Among 11 films that contain phosphorus, one with an ionisation energy of 5.90 eV to within 0.03 eV was sought. Candidates were calculated one at a time with r2SCAN+D4 in the unnamed code.

For reference, the table below lists the band gap of all candidates, taken from earlier calculations.

```
candidate        crystal structure    film  band gap (eV)
GaAlP2(11-20)                 P3m1  11.7 Å           1.85
AlGaAsP(010)                    Cm  11.8 Å           1.37
In3P2N(11-20)                 P3m1   7.9 Å           0.97
Ga5AsP3N(100)                 Imm2   3.8 Å           0.92
In5Sb2P3(11-20)                R3m   8.7 Å           1.32
Ga2PN(11-20)                  P3m1   7.0 Å           1.42
BP(110)                zinc blende   9.6 Å           0.73
Cd2PCl(11-20)                  R3m  10.8 Å           1.15
Ba2Sr2P2O(100)              I4/mmm   9.6 Å           0.92
AlGaIn2P4(010)                  Cm  10.1 Å           1.38
AlP(10-10)                wurtzite  16.7 Å           2.15
```

In earlier results for films that contain phosphorus, a larger band gap usually came with a higher ionisation energy. Candidates were selected with this in mind. First in line is Ga2PN(11-20), yielding 5.50 eV. Since the value is below the target, the next choice is GaAlP2(11-20), whose band gap is larger at 1.85 eV. The result is 5.80 eV. A straight line through the last two results puts the target at a band gap of about 1.99 eV. Of the remaining candidates, AlP(10-10) comes nearest (2.15 eV) and gives 5.90 eV. At 5.90 eV, AlP(10-10) meets the target, which completes the search after three runs.